Electron affinity as a selection criterion for films that contain gallium

Among 12 films that contain gallium we look for a crystal whose electron affinity is 4.227 eV to within 0.080 eV. Each candidate is calculated separately with HSE06, using VASP. The structures were not relaxed with the method used here but were obtained earlier with r2SCAN. For each candidate, the table lists the band gap obtained in earlier calculations.

<table>
<tr><th>candidate</th><th>crystal structure</th><th>film</th><th>band gap (eV)</th></tr>
<tr><td>ScAl2GaO6(10-10)</td><td>P-3m1</td><td>5.4 Å</td><td>3.9</td></tr>
<tr><td>ScGaN2(11-20)</td><td>P3m1</td><td>10.1 Å</td><td>2.9</td></tr>
<tr><td>Ga2GeS(110)</td><td>I-42d</td><td>15.8 Å</td><td>1.6</td></tr>
<tr><td>Al3GaBiAs3(11-20)</td><td>R3m</td><td>6.2 Å</td><td>0.6</td></tr>
<tr><td>GaInTeS2(010)</td><td>Imm2</td><td>15.0 Å</td><td>2.7</td></tr>
<tr><td>GaN(110)</td><td>rock salt</td><td>13.4 Å</td><td>1.0</td></tr>
<tr><td>GaIn4Sb3As2(010)</td><td>Cm</td><td>4.4 Å</td><td>1.8</td></tr>
<tr><td>GaAs(001)</td><td>Pa-3</td><td>3.5 Å</td><td>2.4</td></tr>
<tr><td>AlGa3InP5(11-20)</td><td>R3m</td><td>3.9 Å</td><td>2.7</td></tr>
<tr><td>GaIn2Sb3(100)</td><td>Imm2</td><td>9.0 Å</td><td>1.3</td></tr>
<tr><td>GaSb(110)</td><td>zinc blende</td><td>11.0 Å</td><td>1.1</td></tr>
<tr><td>YAl2GaN4(010)</td><td>C2/m</td><td>6.1 Å</td><td>2.1</td></tr>
</table>

For films that contain gallium, earlier results suggest that a larger band gap usually comes with a smaller electron affinity, so the choice follows that trend.

First, GaAs(001) is calculated, with an electron affinity of 3.530 eV. The last value is too low. Choosing a smaller band gap leads to GaIn2Sb3(100), with a band gap of 1.3 eV, which gives 3.617 eV. A candidate with a smaller band gap should bring the value up. The next one is Al3GaBiAs3(11-20), whose band gap is 0.6 eV, and it gives 4.675 eV. A straight line through the last two results puts the target at a band gap of about 0.9 eV. Of the remaining candidates, GaN(110) comes nearest (1.0 eV) and gives 4.211 eV. Its result lies within the tolerance, so this is the crystal that was looked for.